### Tuning the volume per atom of AlGaCu2Se4 (I-4) by strain along [001] under uniaxial stress

At which strain along [001] under uniaxial stress does the volume per atom of AlGaCu2Se4 (I-4) come to 22.58 Å³, within 0.01 Å³? Calculations with PBE in CP2K 2026.2 answer this. Runs are available only at the following settings: -1.5, -1, -0.5 and 0 %.

The search starts at -0.5 %, which gives 22.60 Å³. So far the result is too high. It is known that stretching a crystal usually gives it more volume, which points the search toward -1 %. That run gives 22.57 Å³. This result is close enough to the target of 22.58 Å³, and the search stops after two runs. To hit 22.58 Å³ exactly, interpolation between the runs gives a setting of about -0.833 %.